**How to pick, from crystals of space group R-3m, a crystal with a given band gap on the k-point mesh**

The task is to pick out, from 12 crystals of space group R-3m, one that has a band gap on the k-point mesh of 0.75 eV within 0.09 eV. We calculate the band gap on the k-point mesh for a single candidate at a time with PBE+U, run in VASP. Zero stands for any gap under 0.1 eV. Before we start, it helps to look at what earlier calculations tell us. The following table gives the formation energy for each candidate.

<table>
<tr><th>candidate</th><th>formation energy (eV/atom)</th></tr>
<tr><td>Cs4Mn3HgF12</td><td>−2.82</td></tr>
<tr><td>TaNi3Ag2O8</td><td>−1.40</td></tr>
<tr><td>MnCu5F8</td><td>−1.64</td></tr>
<tr><td>BaCr3NiO8</td><td>−2.11</td></tr>
<tr><td>Li2Co3SbO8</td><td>−1.76</td></tr>
<tr><td>Li5Cr4CoO10</td><td>−2.27</td></tr>
<tr><td>Cs2RbNiF6</td><td>−2.65</td></tr>
<tr><td>Na5CrNi4O10</td><td>−1.52</td></tr>
<tr><td>Zn2Fe3NiO8</td><td>−1.62</td></tr>
<tr><td>Gd4ZrAl9In6</td><td>−0.35</td></tr>
<tr><td>Li3VNi3O8</td><td>−1.73</td></tr>
<tr><td>Li2Mn3NiO8</td><td>−1.95</td></tr>
</table>

We can let earlier results guide the search. Among crystals of space group R-3m, those with a higher formation energy have mostly shown a smaller band gap on the k-point mesh.

The first candidate is Zn2Fe3NiO8, and the calculation gives a band gap on the k-point mesh of 0.00 eV.

That falls short of the target, so we move to a lower formation energy and calculate BaCr3NiO8 (−2.11 eV/atom). The result is 0.63 eV.

Estimate by straight line: formation energy ≈ −2.20 eV/atom. Next Li5Cr4CoO10 (−2.27 eV/atom): 2.17 eV.

This is where the search finishes, and it finishes without finding the crystal we wanted. From what we have learned so far, and following the rule behind the search, its formation energy ought to fall between −2.27 eV/atom and −2.11 eV/atom. None of the remaining candidates has a formation energy in that interval, so no further runs are needed. For reference, the best result came from BaCr3NiO8, at 0.63 eV.